Which of 11 crystals that contain gallium has a band gap of 0.58 eV, within 0.07 eV? To find out, the band gap was calculated for one candidate after another with WC in SIESTA 5.4.2. Before these calculations, the structures were relaxed using a different method, HSE06.

For each candidate, the known mean atomic mass is shown in the table below.

```
candidate   structure  mean atomic mass (u)
AlGaTeS2           Cc                  57.7
AlGaTeS2         Pmm2                  57.7
GaInAg2O4        P2/m                  58.0
AlGaTeS2         Imm2                  57.7
GaAgTe2         I-42d                 108.2
AlGaTeS2         P4_3                  57.7
GaInAg2O4        P2/c                  58.0
GaAgO2           R-3m                  52.4
ZnGa4As4S         R3m                  67.6
Al4GaAsP4          Cm                  37.6
Ga4CdSb4Se        R3m                  95.7
```

Earlier results for crystals that contain gallium show that those with a higher mean atomic mass mostly have a smaller band gap, and this was used to guide the choice of candidates.

The first candidate is AlGaTeS2 (Pmm2), and its band gap comes out as 2.19 eV. As this is too high, a crystal with a higher mean atomic mass was needed, and Ga4CdSb4Se, at 95.7 u, gives 0.00 eV. The result falls short of the target, so ZnGa4As4S was chosen for its lower mean atomic mass (67.6 u). It gives 0.55 eV. Since this is within the tolerance, the search ended here with the crystal that was being looked for, having needed three runs.